The thickness of a film with (001) faces needed for a target density of states near the Fermi level in Ta (bcc)

We want the thickness of a film with (001) faces at which Ta (bcc) has a density of states near the Fermi level of 0.83 states/eV per atom, to within 0.01 states/eV per atom. To find it we run PBEsol in VASP at several settings. Runs are possible only at 4.9, 9.8, 14.8 and 19.7 Å.

Starting point: 4.9 Å, which gives 0.80 states/eV per atom. The first run sat at one end of the available range and came out too low, so only settings on one side remain. The next run uses 9.8 Å and gives 0.83 states/eV per atom. The run at 9.8 Å gives 0.83 states/eV per atom, within tolerance. We needed two runs to get there.